**The volume per atom of crystals that contain palladium and the search for a match**

Which of 11 crystals that contain palladium has a volume per atom of 10.2 Å³, within 0.4 Å³? We calculate the volume per atom for one candidate at a time, with PBEsol in VASP 6.6.1. The table below gives the mean atomic mass of each candidate, which is known in advance.

```
candidate	structure	mean atomic mass (u)
LuPd2Pb	Heusler	149
Ag2PdH4	I4/mmm	47
InCo3Cu3Ag3Pd2	P3m1	85
TiPdSi2	Pmmm	53
Ca2Pd2Ge	Fdd2	73
Pd4Sb4TeSe3	R3	106
Ni3Pd3Si2	Pmmm	69
Pd3Bi2Te2	R-3m	142
Sr2PdTeO6	I4/m	51
PdPt3Ge4	Pm	123
HfAlPd2	I4/mmm	105
```

Earlier results give a useful hint, at least for crystals that contain palladium. The mean atomic masses and volumes per atom mostly move together. So a candidate with a higher mean atomic mass likely has a larger volume per atom.

Sr2PdTeO6 comes first. It gives 13.3 Å³.

Too high. Ag2PdH4 has a lower mean atomic mass, namely 47 u, so it comes next. It gives 10.1 Å³.

That matches the target of 10.2 Å³. The search ends here, after two runs.